The question addressed here is which of 13 crystals of space group Pmmm has a density of 6.2 g/cm³, within 0.4 g/cm³. The density is calculated with PET-OMat-S in UPET for one candidate at a time. The search can draw on the mean atomic mass, known for every candidate and set out in the table below.

| candidate | mean atomic mass (u) |
|---|---|
| TiNbCu2 | 67.0 |
| Cd2Ge2Te3Se | 104.0 |
| Co3RuSi8 | 41.9 |
| Fe2Ni2Pt3Ir | 125.8 |
| CdSnS2 | 73.8 |
| In2Pt10AsP | 163.3 |
| TiTaSiGe | 82.4 |
| TiAl2W | 71.4 |
| NiPdPtRu | 115.3 |
| Ti2TaNbSi4 | 60.2 |
| AlNiCuIr | 85.4 |
| Hg2Sn2TeS3 | 107.8 |
| Hf2SiGe | 114.4 |

The choice of candidates is guided by earlier results for crystals of space group Pmmm, in which the density is mostly higher where the mean atomic mass is higher. The search opens with TiTaSiGe, for which the density comes to 8.5 g/cm³. With the value too high, the next choice is Ti2TaNbSi4, which has a lower mean atomic mass of 60.2 u and gives 6.5 g/cm³. With this result, the crystal in question is identified as the one that was sought, after two runs in total.